### Tuning the density of TiWO4 (Cmmm) by strain along [010] under uniaxial stress

To find the strain along [010] under uniaxial stress that brings the density of TiWO4 (Cmmm) to 7.48 g/cm³ (within 0.01 g/cm³), a series of PET-MAD-S 1.6 calculations was run in UPET 0.3.1. Runs are available only at 0, +1, +2 and +3 %.

First, at 0 %: 7.59 g/cm³. Current result: too high. It is known that stretching a crystal usually lowers its density. That points to +2 %, which gives 7.49 g/cm³. Since this is within tolerance, the search ends after two runs.